Selecting among crystals of space group Immm by longitudinal speed of sound

Among 13 crystals of space group Immm, the search looks for one with a longitudinal speed of sound of 7.47 km/s, within 0.20 km/s. Each candidate is calculated separately with MACE-MPA-0 in MACE 0.3.16. Already known for every candidate is the mean atomic mass, listed here:

```
candidate,mean atomic mass (u)
Nb2VCN2,46
Mg2NiO3,26
CdPb2Se2S,119
Nb2CoSi2,60
Co3Cu2,61
Ni2Au,105
Co5NiPt2,93
TaNb2C3,67
Ir3SnO8,69
Ni5Pd2,72
HfSi2GeO8,36
Ca2MgS3,33
Li9Sb2As,32
```

The choice of candidate follows a trend from earlier results for crystals of space group Immm: where the mean atomic mass is higher, the longitudinal speed of sound is mostly lower.

The first candidate is Co5NiPt2, with a longitudinal speed of sound of 5.45 km/s. With the value too low, Nb2CoSi2 follows, with a lower mean atomic mass of 60 u. It yields 7.37 km/s. Nb2CoSi2 meets the target of 7.47 km/s with 7.37 km/s, after two runs.